Here I try to find, out of 9 crystals that contain iridium, one whose formation energy is -0.64 eV/atom within 0.03 eV/atom. Each candidate is calculated separately with r2SCAN in VASP 6.6.1.

I list below the mean nearest-neighbour distance of each candidate, as known from earlier calculations.

| candidate | structure | mean nearest-neighbour distance (Å) |
|---|---|---|
| CuIrMo2 | P4mm | 2.64 |
| Al3Cu3Ir2 | C2/m | 2.47 |
| NiIrSi2 | Pmn2_1 | 2.35 |
| Ca2IrO4 | Cmce | 2.08 |
| Mg3Ir | P6_3/mmc | 2.66 |
| IrSbSe | P2_13 | 2.58 |
| NiIr2 | CdI2 type | 2.57 |
| IrRuSiGe | P2_1 | 2.38 |
| NiIr3Si3Ge | Pm | 2.40 |

Earlier results for crystals that contain iridium show that those with a larger mean nearest-neighbour distance mostly have a higher formation energy. I used this to choose among the candidates.

Starting with Al3Cu3Ir2, I obtain a formation energy of -0.47 eV/atom. That is too high, so I take a crystal with a smaller mean nearest-neighbour distance next: NiIr3Si3Ge, with 2.40 Å. It gives -0.59 eV/atom. The last two results, joined by a straight line, suggest a mean nearest-neighbour distance of about 2.37 Å. I take IrRuSiGe (2.38 Å) as the nearest candidate left and get -0.38 eV/atom. Contrary to the rule of thumb, IrRuSiGe took the value further from the target. The mean nearest-neighbour distance clearly does not decide everything, and I go on. To bring the value down, I pick NiIrSi2, with a smaller mean nearest-neighbour distance (2.35 Å), and get -0.64 eV/atom. It matches the target of -0.64 eV/atom, so the search ends with this crystal.